For Ga4TeSe3 (P3m1), we are looking for the strain along [11-20] under uniaxial stress that gives a transverse strain of 0.49 % within 0.05 %. Each run is a PBE+D3(BJ) calculation in GPAW. For now, the set of settings we can run is limited to -2.4, -1.2, +1.2 and +2.4 %.

We started at +2.4 % and got -0.55 %. Our current value is too low, and a crystal that is stretched in one direction usually shrinks across it. That tells us which side to search, so the next setting was -1.2 %, giving 0.26 %.

Following a straight line through the last two runs, the target should be near -2.2 %. At -2.4 %, the nearest setting available, we get 0.51 %. That is within the tolerance, so the search ends here after three runs.